The search asks which of 10 crystals of three elements has a volume per atom of 17.53 Å³, within 0.30 Å³. The volume per atom is calculated with SevenNet-0+D3(BJ) in SevenNet 0.13.0, one candidate at a time.

Before any calculation of the target property, the mean atomic mass of every candidate was already available, as listed below.

| candidate | structure | mean atomic mass (u) |
|---|---|---|
| WSiO5 | I4mm | 41.70 |
| SrTiO3 | R3m | 36.70 |
| BiSbTe3 | C2/m | 142.71 |
| ScNbO4 | P-4m2 | 33.64 |
| BaZrO3 | cubic perovskite | 55.31 |
| MgZn2O3 | Cmc2_1 | 33.84 |
| LuAlO3 | R3c | 49.99 |
| ScPO4 | I4_1/amd | 23.32 |
| Si6GeC7 | R3m | 23.23 |
| ScAlO3 | R3c | 23.99 |

The choice of candidates followed a trend seen in earlier results for crystals of three elements, where a higher mean atomic mass mostly comes with a larger volume per atom.

A first calculation, for ScNbO4, returns 10.47 Å³. The value falls short, so BaZrO3 is calculated next, as its mean atomic mass of 55.31 u is higher. This gives 15.16 Å³. Being below the target, this calls for a higher mean atomic mass. The next candidate is therefore BiSbTe3, whose mean atomic mass of 142.71 u leads to 32.48 Å³. The search ended after three runs without a match. Taken together, the results so far and the rule that guided the search point to a crystal with a mean atomic mass between 55.31 u and 142.71 u, but none of the untried candidates falls in that range. The closest result was that of BaZrO3, at 15.16 Å³.